### Finding a crystal with a target minimum direct gap among crystals of space group R3m

The question is which of 13 crystals of space group R3m has a minimum direct gap of 1.5 eV, within 0.1 eV. The minimum direct gap is calculated for one candidate at a time with PW91 in FLEUR. For the structures themselves, a relaxation with PBEsol was done first, and these calculations start from it. For each candidate, the known mean atomic mass is given in the following table.

| candidate | mean atomic mass (u) |
|---|---|
| In2O3 | 56 |
| Cd2SnPb2Se5 | 115 |
| LaTa3Pb3O12 | 79 |
| Si3Ge | 39 |
| ZnCdSe2 | 84 |
| AlBN2 | 16 |
| ZnPbSeS | 96 |
| ZnHgSeS | 94 |
| ScZnInO4 | 41 |
| MgZnSe2 | 62 |
| NbCu3Se3S | 69 |
| ScZnGaO4 | 35 |
| MgZnSeS | 50 |

In crystals of space group R3m, the mean atomic mass and minimum direct gap have tended to move in opposite directions in earlier results: a higher mean atomic mass mostly means a smaller minimum direct gap. That guides the search.

First up is ScZnGaO4, and its minimum direct gap is 2.5 eV. That is too high, so the next candidate should have a higher mean atomic mass: MgZnSe2, with 62 u. It gives 1.7 eV. The linear estimate from the last two results is a mean atomic mass of roughly 69 u. NbCu3Se3S, with 69 u, is the closest of those left, and its result is 1.9 eV. The rule of thumb fails for NbCu3Se3S, whose result is further off. The mean atomic mass is only part of the picture, so the search continues. Since the result is too high, I moved to a crystal with a higher mean atomic mass, namely LaTa3Pb3O12 (79 u), which gives 3.0 eV. For LaTa3Pb3O12 the result moved away from the target, which shows that the mean atomic mass alone is not a reliable guide. Since the result is too high, I moved to a crystal with a higher mean atomic mass, namely Cd2SnPb2Se5 (115 u), which gives 0.4 eV. A straight line through the last two results puts the target at a mean atomic mass of about 100 u. Of the remaining candidates, ZnPbSeS is closest, at 96 u, and it gives 1.5 eV. So this is the one, and the search ends after six runs.